# A screen of crystals of space group P4_2/mnm that contain oxygen by density

Here the question is which of 9 crystals of space group P4_2/mnm that contain oxygen gives a density of 6.7 g/cm³. A deviation of 0.1 g/cm³ is allowed. The density is calculated candidate by candidate, using LDA in Quantum ESPRESSO. The table below shows the known mean atomic mass of each candidate.

```
candidate  mean atomic mass (u)
GeO2                      34.88
TiO2                      26.62
NbO2                      41.63
VO2                       27.65
ZnO                       40.69
CdO                       64.20
SiO2                      20.03
BeO                       12.51
MoO2                      42.65
```

Earlier results cover crystals of space group P4_2/mnm that contain oxygen. In them, the density is mostly higher where the mean atomic mass is higher. This helps decide which candidate to try.

The first candidate is NbO2. Its density comes out at 6.0 g/cm³.

The result is below the target. A crystal with a higher mean atomic mass is needed. MoO2 has a mean atomic mass of 42.65 u, and it gives 6.7 g/cm³.

This crystal meets the target of 6.7 g/cm³. The search is complete.